We searched 13 crystals that contain sulfur for one with a minimum direct gap of 3.2 eV, within 0.1 eV, calculating the minimum direct gap of each candidate in turn with RPBE in GPAW. Before the search began, we collected the volume per atom of each candidate from earlier calculations, as shown in the table.

| candidate | structure | volume per atom (Å³) |
|---|---|---|
| Y2SO2 | P-3m1 | 16.9 |
| ZnBeS2 | P-4m2 | 17.8 |
| MgS | rock salt | 18.3 |
| CdZnS2 | P-4m2 | 23.8 |
| ZnCd2SeS2 | P3m1 | 26.1 |
| PbS | rock salt | 28.0 |
| ZnS | wurtzite | 20.9 |
| YTlS2 | R-3m | 27.6 |
| MgHgS2 | P-4m2 | 25.8 |
| HgPbS2 | P-4m2 | 32.8 |
| ZnCdSeS | P3m1 | 25.7 |
| CdHgS2 | P-4m2 | 27.6 |
| BeS | zinc blende | 15.0 |

The choice of the next candidate followed earlier results for crystals that contain sulfur, in which a larger volume per atom was mostly accompanied by a smaller minimum direct gap. First, MgHgS2 was calculated, giving a minimum direct gap of 1.2 eV. With the result too low, we chose ZnBeS2, whose volume per atom of 17.8 Å³ was smaller. Its calculation gave 3.2 eV. That result matched 3.2 eV within the tolerance, so the search stopped after two runs.